### Finding the share of Sr replaced by Ca that gives Sr3V2O7 (I4/mmm) a chosen volume per atom

This section describes a search for the share of Sr replaced by Ca that brings the volume per atom of Sr3V2O7 (I4/mmm) to 11.970 Å³, within a tolerance of 0.050 Å³. All runs used PBEsol in the unnamed plane-wave code. The setting can take only the values 0, 33.3, 50, 83.3 and 100 %, and no other values were available for the calculations.

The first run, at 33.3 %, gives 11.798 Å³. Because the value is too low and one run gives no direction, we made a second run at 0 %. This yields 12.063 Å³. The target of 11.970 Å³ lies between the results for the neighbouring settings 0 % and 33.3 %, but neither result is within the tolerance. The closest is 0 %, with 12.063 Å³. A straight line between the two results reaches the target at about 12 %.